For Ta5Nb5Si6 (I-4), the volume per atom depends on the biaxial strain in the (001) plane. The aim is a volume per atom of 16.247 Å³, within 0.020 Å³. We calculate it with MACE-MPA-0 in MACE. Runs are possible at 0, +0.8, +1.6 and +2.4 %, and at no other setting.

The first run, at 0 %, gives 15.977 Å³.

So far the result is too low. It is known that stretching a crystal usually gives it more volume. The search therefore moves to +1.6 %. The value there is 16.243 Å³.

The result is close enough to 16.247 Å³. The search is complete after two runs.